At which strain along [100] under uniaxial stress does the transverse strain of Al4InSbAs4 (Imm2) reach −0.3 %, within 0.1 %? This is answered with LDA calculations in VASP. Calculations can be carried out only at the following settings: -2.4, -1.2, +1.2 and +2.4 %.

A first run at +2.4 % yields −0.7 %. It is known that a crystal that is stretched in one direction usually shrinks across it. With the current value too low, the search moves to −1.2 %, and the run returns 0.3 %.

Using a straight line through the last two runs, the estimate is about +1.0 %. The nearest setting, +1.2 %, yields −0.3 %. This meets the target of −0.3 % within the tolerance, and no further runs are needed after three runs.